Locating a target value of ionisation energy among films with (11-20) faces

Which of 12 films with (11-20) faces has an ionisation energy of 6.6 eV within 0.1 eV? To answer this, candidates were calculated one after another using PBE as implemented in Quantum ESPRESSO.

The table below gives the band gap of each candidate, taken from earlier calculations.

```
candidate          crystal structure    film  band gap (eV)
Mg2ZnCdO4(11-20)                 R3m   7.8 Å           1.33
Al4SbAs3(11-20)                  R3m  10.4 Å           0.58
Tl3ICl2(11-20)                 P-6m2   6.9 Å           2.46
LuYO3(11-20)                   P-3m1   3.6 Å           2.73
Cd3TeS2(11-20)                 P-3m1   4.0 Å           2.01
KCaCO3F(11-20)                 P-6m2   5.2 Å           3.86
NaS(11-20)                  P6_3/mmc   9.0 Å           1.39
ScInCu2O4(11-20)               P-3m1   5.0 Å           0.45
ZnBe3Te2S2(11-20)                R3m   3.8 Å           3.16
Al2In3As4P(11-20)                R3m   4.2 Å           1.78
BeGeAsP(11-20)                   R3m   7.6 Å           0.35
Na3BrCl2(11-20)                P-6m2   8.0 Å           4.23
```

Previous results for films with (11-20) faces show a general tendency for the ionisation energy to be higher when the band gap is larger, and candidates were chosen with this in mind. Starting with Mg2ZnCdO4(11-20), the calculated ionisation energy is 5.8 eV. The value lies below the target. The next candidate, Tl3ICl2(11-20), has a larger band gap of 2.46 eV and yields 5.4 eV. The result for Tl3ICl2(11-20) moved away from the target, contrary to the rule of thumb, so the band gap is evidently not the only factor. Being below the target, this result points to a larger band gap. Na3BrCl2(11-20), with 4.23 eV, was therefore calculated next and gives 6.6 eV. This is the crystal sought, identified after three runs.